For Mg2ZnO3 (P-3m1), we want a mean nearest-neighbour distance of 2.100 Å (within 0.001 Å) and ask which strain along [0001] under uniaxial stress gives it. Calculations with rigid-ion Morse in LAMMPS were used to find out. The calculations could be done at -3.6, -2.4, -1.2 and 0 % only.

The first run, at 0 %, gives 2.104 Å. Our current value is too high. From physics we expect that stretching a crystal usually moves its atoms apart. Following that, we chose -2.4 %, and it gave 2.097 Å. A straight line through the last two runs reaches the target at about -1.4 %. The nearest setting we can use is -1.2 %, and it gives 2.100 Å. That is within the tolerance, so the search stops here.

All of the runs described so far are summarised in the table below, in the order in which they were made.

| strain (%) | mean nearest-neighbour distance (Å) |
|---|---|
| 0 | 2.104 |
| -2.4 | 2.097 |
| -1.2 | 2.100 |